## Finding the biaxial strain in the (0001) plane that gives RbBe2BO3F2 (R32) the wanted minimum direct gap

For RbBe2BO3F2 (R32), I look for the biaxial strain in the (0001) plane that brings the minimum direct gap to 5.79 eV, with a tolerance of 0.01 eV. Each run is a PBEsol calculation in VASP. I can only run the calculation at the following settings: -3.6, -2.4, -1.2 and 0 %.

A run at 0 % comes first, and it yields 6.08 eV. At the extreme setting I started from, the result was too high. With just one direction left open, −2.4 % is next, and it gives 5.93 eV.

A straight line through the last two runs reaches the target at about −4.6 %. The nearest setting available is −3.6 %, which gives 5.79 eV. This result lies within the tolerance of the target value, so no further run is needed.

To close, I list the runs described above in the table below, kept in the order in which I ran them.

```json
[
  {"strain (%)": 0, "minimum direct gap (eV)": 6.08},
  {"strain (%)": -2.4, "minimum direct gap (eV)": 5.93},
  {"strain (%)": -3.6, "minimum direct gap (eV)": 5.79}
]
```